Using SevenNet-0 in SevenNet, we look for the share of Ga replaced by In at which AlGa3O6 (R3) reaches a volume per atom of 12.02 Å³, allowing 0.10 Å³ either way. The available settings are 0, 33.3, 66.7 and 100 %, and no others can be run.

Our first run is at 33.3 %, with a result of 10.40 Å³. That falls short of the target. To see which way to go we need a second run, at 100 %, and it gives 12.01 Å³. This falls inside the tolerance, so the search is finished.